## Screening of crystals that contain caesium for a given volume per atom

Calculations with PET-MAD-S 1.6 in UPET are used to find which of 13 crystals that contain caesium has a volume per atom of 34.0 Å³ to within 0.8 Å³, treating one candidate at a time.

Values of mean atomic mass, already available for each candidate, are as follows.

| candidate | structure | mean atomic mass (u) |
|---|---|---|
| Cs2PtH3F3 | Fmm2 | 57.9 |
| Cs2SnBr3Cl3 | R3m | 81.2 |
| Cs2Pb2Br3Cl3 | Pmmm | 102.6 |
| CsCuCl2 | Cmcm | 66.8 |
| CsRbScTlCl6 | F-43m | 68.0 |
| Cs2BrF | R-3m | 91.2 |
| CsRbAu2 | P4/mmm | 153.1 |
| CsCu3S2 | P-3m1 | 64.6 |
| Cs2LiGaH6 | P-3m1 | 34.9 |
| Cs2ScInBr6 | Fm-3m | 90.5 |
| Cs4SnPCl3 | P-6m2 | 87.5 |
| CsRb3F4 | Pm-3m | 58.2 |
| Cs2GaAuCl6 | Fm-3m | 74.5 |

Earlier results for crystals that contain caesium show that those with a higher mean atomic mass mostly have a larger volume per atom. This guides the choice of candidates.

The first candidate is Cs2LiGaH6, with a calculated volume per atom of 16.3 Å³. The result lies below the target. Moving to a higher mean atomic mass, the next candidate is Cs2BrF (91.2 u), which gives 36.1 Å³. A linear estimate through the last two points indicates a mean atomic mass of about 85.2 u for the target. The remaining candidate nearest to this is Cs4SnPCl3, at 87.5 u, which gives 46.6 Å³. With Cs4SnPCl3, the search moved away from the target rather than toward it, in contradiction to the rule of thumb. Evidently more than the mean atomic mass is involved. The search is carried on from here. As the value is too high, a candidate with a lower mean atomic mass is selected, namely Cs2PtH3F3, with 57.9 u. Its result is 19.6 Å³. A straight line through the last two results puts the target at a mean atomic mass of about 73.7 u. Of the remaining candidates, Cs2GaAuCl6 comes closest (74.5 u), and it gives 27.2 Å³. Since the value falls short of the target, the next candidate should have a higher mean atomic mass. The calculation for Cs2SnBr3Cl3, whose mean atomic mass is 81.2 u, gives 34.4 Å³. This lies within the tolerance, and the crystal is accordingly the one being looked for.